### Finding a suitable substitution energy among germanium-doped crystals

Using PBE in VASP 6.6.1, we calculate the substitution energy of 11 germanium-doped crystals one at a time until one reaches 0.6 eV, within 0.1 eV.

The distance to the site's neighbours of every candidate is already known from earlier calculations and is collected below.

| candidate | crystal structure | defect | mean distance to neighbours (Å) |
|---|---|---|---|
| RuSi | P2_13 | Ge-doped, cell of 32 atoms | 2.7570 |
| LaYAl2O6 | Imm2 | Ge-doped, cell of 40 atoms | 1.9195 |
| Ta2Si | I4/mcm | Ge-doped, cell of 24 atoms | 2.6559 |
| ScAlAs2 | R-3m | Ge-doped, cell of 28 atoms | 2.7463 |
| Nb3Ga3N8 | Pm | Ge-doped, cell of 28 atoms | 1.8962 |
| Si2N2O | Cmc2_1 | Ge-doped, cell of 30 atoms | 1.8164 |
| BP | zinc blende | Ge-doped, cell of 54 atoms | 2.0587 |
| Li6LaYBi4 | P2/m | Ge-doped, cell of 24 atoms | 3.0040 |
| BaRu2As2 | I4/mmm | Ge-doped, cell of 25 atoms | 2.4523 |
| InAgO2 | P6_3/mmc | Ge-doped, cell of 32 atoms | 2.0037 |
| CrAl10W | P312 | Ge-doped, cell of 36 atoms | 2.8134 |

Among germanium-doped crystals, a larger distance to the site's neighbours has mostly gone together with a lower substitution energy in earlier results, and the search makes use of this.

The search starts with Ge-doped BP, whose substitution energy is found to be 2.3 eV.

This is too high, so a crystal with a larger distance to the site's neighbours is chosen next: Ge-doped BaRu2As2, with a distance to the site's neighbours of 2.4523 Å. It gives 0.6 eV.

This crystal is therefore the one being looked for, and the search stops.